Calculations with PBEsol in the unnamed code are used to locate the share of Rb replaced by Cs at which RbH (rock salt) has a refractive index of 1.77, within 0.01. Calculations are available only at 0, 25, 50, 75 and 100 %.

The search starts at 100 %, where the result is 1.82.

A value that is too high at the extreme setting of the range leaves only one direction open. The search continued with 50 % and obtained 1.77. This meets the target 1.77 within the tolerance, and no further run is needed.